Dependence of the density of TiPt3Si4 (Pm) on pressure

The pressure at which the density of TiPt3Si4 (Pm) reaches 10.603 g/cm³, within 0.020 g/cm³, is sought by calculations with PET-OMAD-S in UPET 0.3.1. Runs are restricted to 0, 1.5, 3, 4.5 and 6 GPa.

The first run, at 0 GPa, gives 10.331 g/cm³. Because pressure raises the density, and the value so far is too low, the search was moved to 3 GPa. A value of 10.506 g/cm³ was found. From a straight line through the two most recent results, the target is expected near 4.7 GPa. At 4.5 GPa, the closest available setting, 10.590 g/cm³ is obtained. This lies within the tolerance of the target, and the search is stopped here.